### Searching crystals of space group Imma for one with a wanted density

The question was which of 8 crystals of space group Imma comes to a density of 4.67 g/cm³, within 0.30 g/cm³. I calculated the density one candidate at a time with PBEsol in GPAW.

For every candidate the mean atomic mass was already available, as the table below shows.

```
candidate  mean atomic mass (u)
InCu                      89.18
CrCuSnS4                  51.78
InAg                     111.34
BaPbO3                    78.51
MoS3                      48.03
InAu                     155.89
SiGe4                     63.72
Hf4SiC                   125.68
```

Earlier results for crystals of space group Imma show that those with a higher mean atomic mass mostly have a higher density, and I used this to guide the choice.

I started with InAg, whose density came out at 9.17 g/cm³.

This was too high, which called for a lower mean atomic mass. I chose CrCuSnS4 at 51.78 u, and the result was 4.70 g/cm³.

This is therefore the crystal the search was meant to find, reached after two runs.